Which of 10 crystals that contain manganese has a band gap of 2.861 eV, within 0.080 eV? The band gap is calculated with LDA+U in GPAW, one candidate at a time. The structures were not relaxed with the same method: that step was done earlier with rev-vdW-DF2. The table below lists the candidates with their mean atomic mass, which is already known.

```
candidate        mean atomic mass (u)
MnPO3 (C2/m)                     26.8
MnPS3 (C2/m)                     36.4
MnOF (Pnma)                      30.0
MnGeO2 (P4mm)                    39.9
MnPTe3 (C2/m)                    93.7
MnSeO4 (Pnma)                    33.0
MnPSe3 (C2/m)                    64.6
MnGeO3 (R-3)                     35.1
TiMnPbO4 (I4mm)                  53.4
MnSeO4 (Cmcm)                    33.0
```

Earlier calculations on crystals that contain manganese show that the band gap mostly decreases as the mean atomic mass increases. This rule, which we apply only to crystals that contain manganese, guides the choice.

The first candidate is MnGeO2, and its band gap comes out as 0.000 eV.

We are below the target, so we move to MnPO3, with a lower mean atomic mass of 26.8 u. Its result is 2.839 eV.

We have found the crystal we were looking for, which ends the search.